Among 10 crystals that contain potassium, the aim was to find one whose formation energy is -2.2580 eV/atom, give or take 0.0800 eV/atom. Each candidate was calculated in turn with PBE, using SIESTA. From earlier calculations, the volume per atom of each candidate is as follows:

| candidate | structure | volume per atom (Å³) |
|---|---|---|
| K2YTe2F | Cmmm | 32.0 |
| K2AuF4 | C2/m | 18.3 |
| K2TaNbO6 | P4/mmm | 13.1 |
| KMoS2 | P-1 | 20.0 |
| K3NaPb8 | P3m1 | 36.2 |
| K2Sr8Si3S5 | Fmm2 | 30.7 |
| K2GeBr6 | Fm-3m | 31.6 |
| KCu4S3 | P4/mmm | 17.7 |
| KLi6Sc | R-3m | 27.1 |
| KInTe2 | I4/mcm | 35.7 |

For crystals that contain potassium, previous results suggest that where the volume per atom is larger, the formation energy is mostly higher too. I let that guide the search.

I started with K3NaPb8, which came out at -0.1977 eV/atom.

That is too high, so the next candidate had a smaller volume per atom: KCu4S3, at 17.7 Å³. It gave -0.4755 eV/atom.

With the result too high, I turned to K2TaNbO6, which has a smaller volume per atom (13.1 Å³), and obtained -2.6575 eV/atom.

No luck, I'm sorry to say. The search is done, and whilst the results and the guiding rule suggest a volume per atom somewhere from 13.1 Å³ to 17.7 Å³, there isn't an untried candidate within those bounds. Of everything tested, K2TaNbO6 came nearest, at -2.6575 eV/atom.